Among 9 crystals with the half-Heusler structure, I searched for the one whose band gap is 2.106 eV, with a tolerance of 0.090 eV. I calculated the band gap for each candidate in turn using HSE06 in VASP 6.6.1. The crystal structures used here had already been relaxed with LDA.

Since the mean atomic mass was already available for all candidates, I collected it in this table.

| candidate | mean atomic mass (u) |
|---|---|
| ZrPtGe | 120 |
| CeSO | 63 |
| TiPtGe | 105 |
| TiPtSi | 90 |
| HfPtGe | 149 |
| LuPtBi | 193 |
| YPtBi | 164 |
| ScPdSb | 91 |
| CeTeO | 95 |

Among crystals with the half-Heusler structure, a higher mean atomic mass mostly goes with a smaller band gap, according to earlier results. This helped me decide which candidate to try.

I started with ScPdSb, which gave 0.507 eV. Because the result was too low, I looked for a lower mean atomic mass and chose CeSO at 63 u. I got 2.332 eV. To bring the result down, I went to TiPtSi, which has a higher mean atomic mass (90 u). Its result was 1.728 eV. In the end, the search gave no crystal in the range I needed. My results and the search rule placed the wanted mean atomic mass between 63 u and 90 u, and none of the candidates still open to me has a value there. The nearest result I obtained belongs to CeSO, with 2.332 eV.